## Selection of a crystal with a chosen effective electron mass from crystals that contain indium

This search runs through 12 crystals that contain indium to find an effective electron mass of 0.47 mₑ, allowing 0.02 mₑ. Calculations with PBE in CP2K are done for one crystal at a time.

Earlier calculations give the minimum direct gap for every candidate. The values are as follows.

```
candidate,structure,minimum direct gap (eV)
AlGaInN3,Cm,1.1
InI,CsCl type,1.3
AlIn3N4,Pm,0.3
AlGa3In2P6,Cm,1.0
ScIn2N3,Cmc2_1,1.7
Sc4InN5,Immm,0.8
Sc3InN4,Cmmm,0.8
ScInO3,R-3c,1.9
Sc3InN4,P-6m2,1.2
TaInPb2O6,P4/mmm,2.3
Li3InO2,R-3m,1.3
Al3In2Sb2P3,Cm,0.8
```

Previous results for crystals that contain indium relate the two properties. Those with a larger minimum direct gap mostly have a larger effective electron mass, and this directs the choice.

The calculation for InI, the first candidate, yields 0.30 mₑ.

This is too low, so a crystal with a larger minimum direct gap is next: ScInO3, with 1.9 eV. It gives 0.34 mₑ.

Since the value is too low, the search moves to a larger minimum direct gap. TaInPb2O6, with 2.3 eV, gives 0.48 mₑ.

The result matches the target of 0.47 mₑ within the tolerance. This crystal is the one looked for.